The task is to find the share of In replaced by Ga at which InN (wurtzite) has a density of 6.93 g/cm³, within 0.02 g/cm³. The calculations are carried out with PET-MAD-S 1.6+D3(BJ) in UPET 0.3.1. The runs are restricted to 0, 16.7, 50, 83.3 and 100 %, and no other settings can be used.

Starting at 50 %, we obtain 6.69 g/cm³. The value is too low. A second run, at 16.7 %, is needed to see which direction helps, and it gives 6.88 g/cm³. Not far enough yet, so the next run goes further, to 0 %. The result is 6.94 g/cm³. This is within the tolerance, so the search stops here. By interpolation between the runs, the setting for exactly 6.93 g/cm³ is about 2.8 %.

For reference, all of the runs are collected in the following table in the order they were made.

| share replaced (%) | density (g/cm³) |
|---|---|
| 50 | 6.69 |
| 16.7 | 6.88 |
| 0 | 6.94 |